**Finding the pressure at which Hf3Ti3N4 (R32) has a desired lattice parameter c**

To establish the pressure at which the lattice parameter c of Hf3Ti3N4 (R32) equaled 14.838 Å to within 0.010 Å, a series of r2SCAN calculations was run in VASP 6.6.1. Only the settings 0, 4, 8 and 16 GPa were available for the calculations.

The starting point was 0 GPa, with a result of 14.924 Å. The value obtained so far was too high. Since pressure usually shortens the lattice parameters, the search moved to 8 GPa, which gave 14.766 Å.

A linear estimate based on the last two runs gave about 4.4 GPa, and the next calculation was made at the nearest setting, 4 GPa. It gave 14.842 Å. The target of 14.838 Å was thus met within the tolerance, and no further runs were made.